To establish the pressure that gives TaBi2SbO10 (P4mm) a lattice parameter a of 5.4956 Å, within 0.0010 Å, a series of PET-OMat-S calculations is run in UPET 0.3.1. Calculations are available only at 0, 1.5, 3 and 4.5 GPa.

Initially, a run is made at 0 GPa. It returns 5.5015 Å. Pressure usually shortens the lattice parameters, as is known. As the value so far is too high, the search continues with 1.5 GPa, which produces 5.4958 Å. With 5.4958 Å at 1.5 GPa, the target is met. In total, two runs were needed.